The aim is to find the strain along [111] under uniaxial stress that brings the density of BaSrTi2O6 (Fm-3m) to 5.78 g/cm³ within 0.01 g/cm³. We calculate this with PBEsol in GPAW. We compute this quantity only at -4.5, -3, -1.5 and 0 %.

The first run, at -1.5 %, gives 5.69 g/cm³. Because stretching a crystal usually lowers its density and the present value is too low, we choose -3 % as the next setting. It gives 5.74 g/cm³.

From a linear estimate, the target lies at about -4.2 %. The nearest setting we can use is -4.5 %, and it yields 5.78 g/cm³. With this value inside the tolerance around the target of 5.78 g/cm³, the search concludes.